**A target bulk modulus among crystals of space group I-4m2**

The aim is a crystal with a bulk modulus of 106.7 GPa, within 4.0 GPa, chosen from 12 crystals of space group I-4m2. Candidates are calculated one by one with PET-OMat-S in UPET 0.3.1. I start from the mean nearest-neighbour distance of the candidates, which is known from earlier calculations:

| candidate | mean nearest-neighbour distance (Å) |
|---|---|
| MgCdNi4O8 | 1.944 |
| Al2CuAsS2 | 2.343 |
| CsFeNiAs2 | 2.598 |
| Al6GaSb7 | 2.696 |
| Al3P2N | 2.178 |
| CoCuRhMo | 2.602 |
| Al2AgAsSe2 | 2.492 |
| La2Ga5In5Co | 2.780 |
| Mg2HgSe2S | 2.562 |
| LaEuP2O8 | 1.709 |
| Li2FeCuO4 | 1.992 |
| Si5Sn | 2.421 |

Within crystals of space group I-4m2, earlier results point to a trend: the mean nearest-neighbour distance and the bulk modulus mostly move in opposite directions. I choose the next candidate with this in mind. For La2Ga5In5Co, the first candidate, I find 42.5 GPa. That is too low, so I turn to a crystal with a smaller mean nearest-neighbour distance: Al2CuAsS2, at 2.343 Å. It gives 74.8 GPa. A linear estimate from the last two runs gives a mean nearest-neighbour distance of about 1.911 Å. The closest candidate still available is MgCdNi4O8, at 1.944 Å, and it comes out at 129.3 GPa. Drawing a straight line through the two latest points, I expect the target at a mean nearest-neighbour distance of about 2.109 Å. I take Al3P2N, at 2.178 Å, the nearest one left, and obtain 105.5 GPa. The crystal I was looking for is Al3P2N, with 105.5 GPa.